I want to find which of 13 films that contain mercury has a band gap of 1.533 eV, within 0.050 eV. I calculate the band gap for one candidate at a time with PBEsol in Quantum ESPRESSO 7.5.

I collected the mean nearest-neighbour distance of the candidates from earlier calculations:

| candidate | crystal structure | film | mean nearest-neighbour distance (Å) |
|---|---|---|---|
| HgCdTe2(11-20) | – | 9 Å, Te at the surface | 2.7697 |
| CaHgSb(10-10) | P-62m | 6.9 Å | 3.0749 |
| ZnHg4Se5(11-20) | R3m | 8.5 Å | 2.5370 |
| CdHgTeS(11-20) | P3m1 | 8.7 Å | 2.5589 |
| Cd3HgTe4(010) | Cm | 9.2 Å | 2.7681 |
| ScGaHgO4(11-20) | R3m | 8.3 Å | 1.9781 |
| HgS(10-10) | wurtzite | 14.4 Å | 2.4980 |
| Hg2SeS(11-20) | P3m1 | 8.5 Å | 2.5052 |
| Hg5Te3Se2(11-20) | R3m | 4.5 Å | 2.6553 |
| ZnCdHgSe3(11-20) | P3m1 | 8.4 Å | 2.5021 |
| CdHg2S3(11-20) | P3m1 | 6.2 Å | 2.4798 |
| Ca3Hg2(100) | P4/mbm | 4.2 Å | 3.0640 |
| HgTe(10-10) | P3_221 | 9.1 Å | 2.7696 |

Earlier results for films that contain mercury show that those with a larger mean nearest-neighbour distance mostly have a smaller band gap. I use this to choose the next candidate.

I started with CdHg2S3(11-20) and got 1.080 eV.

To bring the value up I chose ScGaHgO4(11-20), whose mean nearest-neighbour distance of 1.9781 Å is smaller. Its result is 1.561 eV.

Close enough to 1.533 eV. This is the one.